## Finding a crystal with a wanted maximum zone-centre phonon frequency without LO shift among crystals of three elements

Among 10 crystals of three elements, I looked for one with a maximum zone-centre phonon frequency without LO shift of 289.80 cm⁻¹, within 20.00 cm⁻¹, calculating the maximum zone-centre phonon frequency without LO shift with r2SCAN in the unnamed code for one candidate at a time.

From earlier calculations, the volume per atom of every candidate is already known. The values are as follows.

```
candidate     structure  volume per atom (Å³)
MnNiSb     half-Heusler                 17.02
HfTiSi4            F222                 15.04
Cd2BrCl3          P-6m2                 30.73
ZnCd3S4           I-42m                 23.78
Si3SnO8            Immm                  8.85
Zn2SnO4            Imma                 11.58
SrZrO2              R3m                 19.15
NbSiC2              R3m                 12.30
NbGaCl6             R-3                 27.54
Si3Ge4Sn          I-42m                 22.93
```

The search was guided by a trend seen in earlier results for crystals of three elements, namely that a larger volume per atom mostly comes with a lower maximum zone-centre phonon frequency without LO shift.

For Zn2SnO4, the first candidate, the result was 647.70 cm⁻¹. As the value was too high, I moved to Si3Ge4Sn, whose volume per atom of 22.93 Å³ is larger. It gave 405.81 cm⁻¹. The last two results, taken on a straight line, point to a volume per atom of about 28.37 Å³. With 27.54 Å³, NbGaCl6 comes nearest of the remaining candidates, and its result was 352.88 cm⁻¹. That is too high, so I took a crystal with a larger volume per atom next: Cd2BrCl3, with a volume per atom of 30.73 Å³. It gave 296.13 cm⁻¹. That result identifies the crystal I was looking for, and no further candidates were examined.